# Which of the crystals that contain calcium has the wanted mean nearest-neighbour distance

Which of 8 crystals that contain calcium has a mean nearest-neighbour distance of 1.4734 Å, within 0.0500 Å? The mean nearest-neighbour distance is calculated for one candidate at a time, with rSCAN in VASP.

The mean atomic mass of each candidate is already known:

| candidate | mean atomic mass (u) |
|---|---|
| CaSnS2 (R-3m) | 56 |
| CaC2 (I4/mmm) | 21 |
| CaCO3 (R-3c) | 20 |
| CaCdO2 (P4/mmm) | 46 |
| CaTi2PbO6 (P4/mmm) | 44 |
| BaCaS2 (R-3m) | 60 |
| CaZnSeS (P3m1) | 54 |
| BaCa3Sb2O (I4mm) | 74 |

For crystals that contain calcium, earlier results help. When the mean atomic mass is higher, the mean nearest-neighbour distance is mostly larger as well. The choice follows this trend.

First up: CaC2, with a mean nearest-neighbour distance of 1.6901 Å.

The value is above the target. Next is CaCO3, with a lower mean atomic mass of 20 u. It gives 1.5012 Å.

This is within the tolerance. It is the crystal we were looking for.